Which of 11 single layers has an ionisation energy of 5.559 eV, within 0.070 eV? The ionisation energy is calculated with r2SCAN in VASP, one candidate at a time.

Values of the band gap from earlier calculations are given below for all candidates.

```
candidate   band gap (eV)
NbS2Br2              1.90
ZrCl2                0.76
ZrHf3S8              1.61
Sc4Te3Se3            0.81
CrClO                1.52
GaInCl6              4.64
Hf2TeSe2S            0.47
PdSe2                1.56
Hf3Te2Se3S           0.40
ZrHfSn2S8            1.67
PdS2                 1.36
```

For single layers, earlier results indicate that the ionisation energy is mostly higher where the band gap is larger. This serves as a guide. The first candidate is GaInCl6. Its ionisation energy comes out as 8.393 eV. To bring the value down, a candidate with a smaller band gap is taken: PdSe2, at 1.56 eV. The result is 5.601 eV. This is the crystal sought. The search ends after two runs.